The biaxial strain in the (100) plane is varied for MnCoPd2 (Pmmm). The aim is a density of 9.507 g/cm³, with a tolerance of 0.020 g/cm³. UPET 0.3.1 computes each run with PET-OMat-S. We can run the calculation at -1.2, 0, +1.2 and +2.4 %, and at no other setting.

At 0 %, the first run yields 9.653 g/cm³. The value so far is too high. We know that stretching a crystal usually lowers its density. The next setting is therefore +2.4 %. It gives 9.346 g/cm³. A linear estimate puts the target at about +1.1 %. The closest setting we can use is +1.2 %. This yields 9.500 g/cm³. The result is close enough to 9.507 g/cm³. No further run is needed.